Which share of Cs replaced by K gives CsRbBr2 (P4/mmm) a lattice parameter a of 4.301 Å, within 0.009 Å? Each run is a SevenNet-l3i5 calculation in SevenNet 0.13.0. The available settings are 0, 33.3, 66.7 and 100 %, and no runs can be made at other values.

First run at 66.7 %: 4.195 Å.

Too low. One run does not show which way to go, so a second run is made at 0 %: 4.297 Å.

That lies close enough to the target of 4.301 Å, and the search stops here after two runs.